The aim is to identify, among 15 crystals that contain germanium, one whose minimum direct gap equals 1.0 eV within 0.2 eV. Each candidate is calculated separately in VASP using PBEsol. Earlier calculations provide the formation energy for every candidate, as given in the following table.

```
candidate                  formation energy (eV/atom)
Ge3PbS4 (Cm)                                    -0.34
WSiGe2O8 (C2)                                   -1.88
GeSiO3 (cubic perovskite)                       -1.87
Cs2Ge2Br3Cl3 (P4mm)                             -1.31
Li4Ti2SiGeO10 (P-4m2)                           -2.62
Rb2Ge2Br3Cl3 (P-4m2)                            -1.27
Ge4SnTe2Se3 (I4mm)                              -0.19
Si2Ge3Sn (C222)                                  0.05
Sr2HfGeO6 (Fm-3m)                               -2.97
Zr2HfGeO8 (R-3m)                                -2.93
GeSeS (I2_12_12_1)                              -0.28
Zr4NiPt3Ge4 (R3m)                               -0.97
Ti2GeSnO8 (Cmm2)                                -2.42
Sc2SiGeO7 (Cm)                                  -2.95
Zr2SiGeO8 (C2)                                  -2.77
```

Previous results for crystals that contain germanium suggest that the minimum direct gap is mostly smaller when the formation energy is higher, and the candidates are chosen accordingly.

Calculated first, Sc2SiGeO7 gives a minimum direct gap of 4.6 eV.

Too high, so Ge3PbS4 is tried next, with a higher formation energy of -0.34 eV/atom. Its result is 1.1 eV.

This lies within the tolerance around the target of 1.0 eV, so this crystal is the one sought. The search required two runs.